Lattice parameter b of NaZn2TlF6 (Pmm2) as a function of pressure

Target: a lattice parameter b of 7.956 Å for NaZn2TlF6 (Pmm2), within 0.010 Å. Setting: pressure. Method: PBEsol in VASP 6.6.1. Runs can be done only at 0, 2.5, 5 and 7.5 GPa, and at no other settings.

We start at 0 GPa, which gives 8.114 Å. The value so far is too high. Since pressure usually shortens the lattice parameters, the next run uses 2.5 GPa, which gives 8.031 Å. A linear estimate from the last two runs points to about 4.8 GPa. The closest setting we can use is 5 GPa, and it gives 7.958 Å. This result is within tolerance, and the search is done.